Selecting among crystals that contain calcium a crystal with a prescribed band gap

Using SOGGA in VASP, the band gap is calculated for one candidate after another, in order to find which of 14 crystals that contain calcium reaches 1.90 eV within 0.07 eV.

Earlier calculations provide the mean nearest-neighbour distance for every candidate, as shown below.

```
candidate	structure	mean nearest-neighbour distance (Å)
CaCdO2	P4/nmm	2.325
CaCuBi	Pnma	2.833
CaHfN2	R-3m	2.277
CaCuBi	P6_3mc	2.814
Ba2Ca2BiAsS	I4mm	2.944
Ca3ZrHf2N6	C2/m	2.278
CaZrN2	R-3m	2.297
CaMgGaAgSe4	I-4	2.507
CaTiO3	cubic perovskite	2.078
Ba2Ca2BiSbS	I4mm	2.978
CaCuBi	P6_3/mmc	2.840
Ba2Ca2BiPS	I4mm	2.927
SrCaTi2O6	P4/mmm	2.085
Ca3Zr2HfN6	C2/m	2.283
```

The choice is guided by earlier results for crystals that contain calcium: where the mean nearest-neighbour distance is larger, the band gap mostly takes a smaller value.

The search begins with CaCuBi (P6_3mc). Its band gap is calculated to be 0.00 eV.

Since the value is too low, a candidate with a smaller mean nearest-neighbour distance is chosen, namely CaTiO3 (2.078 Å). The calculation gives 1.86 eV.

This crystal is therefore the one sought, and the search ends.